# Selection of a crystal from crystals that contain bromine for a set band gap

Among 9 crystals that contain bromine, a crystal with a band gap of 0.778 eV, to within 0.100 eV, was sought. Candidates were calculated one after another with PBEsol, using CP2K. The crystal structures had been relaxed beforehand with PBE. The candidates are listed below together with their mean atomic mass, which was known in advance.

```json
[
  {"candidate": "KNaBr2F8 (I422)", "mean atomic mass (u)": 31.2},
  {"candidate": "La3CoBr3 (Pm-3m)", "mean atomic mass (u)": 102.2},
  {"candidate": "Cs2Pb2Br3Cl3 (P-4m2)", "mean atomic mass (u)": 102.6},
  {"candidate": "La3MnBr3 (Pm-3m)", "mean atomic mass (u)": 101.6},
  {"candidate": "La3ScBr3 (Pm-3m)", "mean atomic mass (u)": 100.2},
  {"candidate": "Na3AuBr4 (I4/mmm)", "mean atomic mass (u)": 73.2},
  {"candidate": "TiBrCl (P4/nmm)", "mean atomic mass (u)": 54.4},
  {"candidate": "La3GaBr3 (Pm-3m)", "mean atomic mass (u)": 103.7},
  {"candidate": "SrBr2 (Pnma)", "mean atomic mass (u)": 82.5}
]
```

The choice of candidates was guided by earlier results for crystals that contain bromine, in which the band gap was mostly smaller where the mean atomic mass was higher.

The search began with Na3AuBr4, which gave a band gap of 0.243 eV. To raise the result, a candidate with a lower mean atomic mass was selected, namely TiBrCl (54.4 u). It gave 0.750 eV. The value agreed with the target of 0.778 eV, so this crystal was taken as the one sought.